### Finding a target density among crystals that contain nitrogen

Which of these 9 crystals that contain nitrogen reaches a density of 4.23 g/cm³ within 0.20 g/cm³? Running them in turn with SevenNet-l3i5 in SevenNet 0.13.0. Known mean atomic mass for each candidate:

```
candidate	structure	mean atomic mass (u)
TaVN2	P-6m2	65
Zn6WMoN8	Pm	49
Ti2WMoCN	Imm2	67
ZnSiN2	Pna2_1	30
TaAlN2	P-3m1	59
Hf4Ti2C3N3	Pm	74
Zr3InN4	Pm-3m	56
Al2GaN3	P3m1	28
In2PN	P-4m2	69
```

For crystals that contain nitrogen, a higher mean atomic mass mostly goes with a higher density. That is from earlier results. We use it to pick the next candidate.

Began with Zn6WMoN8, which gives 6.47 g/cm³. Too high. Next comes ZnSiN2, whose mean atomic mass is lower at 30 u. Its result is 4.77 g/cm³. The value is too high. With a lower mean atomic mass of 28 u, Al2GaN3 is next and gives 4.17 g/cm³. This crystal is the one we wanted. Search done after three runs.